The question is at which pressure the lattice thermal conductivity at 300 K of BP (zinc blende) reaches 714.8 W/(m K), within 10.0 W/(m K). I answered it with PBEsol calculations in Quantum ESPRESSO. The set of possible settings is fixed: 0, 3, 6 and 12 GPa.

The first run is at 6 GPa and gives 609.5 W/(m K).

That is too low, and one run does not show which way to go, so the second run is at 12 GPa. It gives 711.3 W/(m K). This is close enough to 714.8 W/(m K), and the search ends after two runs.